### Nitrogen-doped crystals: screening by substitution energy

For 14 nitrogen-doped crystals, the question is which one has a substitution energy of 1.47 eV within 0.08 eV. Runs use PBE+D3(BJ) with the unnamed plane-wave code, one crystal at a time. Known distance to the site's neighbours of the candidates, from earlier calculations:

| candidate | crystal structure | defect | mean distance to neighbours (Å) |
|---|---|---|---|
| GaIn3Se3S | P3m1 | N-doped, −3% biaxial strain in the (0001) plane, cell of 32 atoms | 2.1267 |
| CdSn2O3 | C2/m | N-doped, cell of 36 atoms | 2.1745 |
| TiReMo2S8 | Pmm2 | N-doped, cell of 24 atoms | 1.9776 |
| Pd2Te2SeS | P3m1 | N-doped, cell of 36 atoms | 2.2159 |
| BiSb3Te5Se | R3m | N-doped, cell of 40 atoms | 2.1672 |
| SnSeS | P3m1 | N-doped, cell of 36 atoms | 2.2398 |
| BiSb3Te4S2 | R3m | N-doped, cell of 30 atoms | 2.2758 |
| W2SeS3 | P3m1 | N-doped, cell of 24 atoms | 2.0172 |
| TiSnSeS3 | P3m1 | N-doped, +1.6% biaxial strain in the (0001) plane, cell of 24 atoms | 2.1670 |
| SnS2 | CdI2 type | N-doped, +1.6% biaxial strain in the (0001) plane, cell of 27 atoms | 2.2224 |
| WMoS2O2 | P-6m2 | N-doped, cell of 24 atoms | 1.9706 |
| TaMo3Se2S6 | Pm | N-doped, cell of 24 atoms | 2.0014 |
| HfS2 | CdI2 type | N-doped, cell of 27 atoms | 2.0473 |
| Mo2TeSe3 | P3m1 | N-doped, −1.5% biaxial strain in the (0001) plane, cell of 24 atoms | 1.9774 |

Among nitrogen-doped crystals, a larger distance to the site's neighbours has mostly gone with a higher substitution energy in earlier results. The choice of the next candidate relies on this, within nitrogen-doped crystals only. First candidate: N-doped TiReMo2S8, giving 1.81 eV. The result exceeds the target. Next is N-doped WMoS2O2, whose distance to the site's neighbours is smaller at 1.9706 Å, and it gives 1.48 eV. With this result the crystal meets the target of 1.47 eV, after two runs in all.